Target: an in-plane stress of -1.62 GPa for Cu2SeO (P-4m2), within 0.20 GPa, to be reached by adjusting the biaxial strain in the (001) plane. Runs use PBE in VASP 6.6.1. Calculations are available at -1.6, -0.8, +0.8 and +1.6 % and at no other settings.

Starting at -0.8 %: -0.82 GPa.

More stretching needs more tensile stress. With the current value too high, that points to -1.6 %, which gives -1.66 GPa. Close enough to -1.62 GPa, and the search stops here.